On the pressure at which MnFeNiPt (Pmmm) attains a prescribed density

We seek the pressure at which MnFeNiPt (Pmmm) attains a density of 12.433 g/cm³, within 0.010 g/cm³, using PBEsol calculations in VASP. Calculations are, however, available only at 0, 1.5, 3 and 4.5 GPa, so the answer must be drawn from these settings alone.

At 3 GPa, the calculation yields 12.528 g/cm³. It is known that pressure raises the density. As the result obtained so far is too high, the search moves accordingly to 1.5 GPa, where the value is 12.440 g/cm³. As this is within the tolerance of the target, the search is complete, having required two runs in all.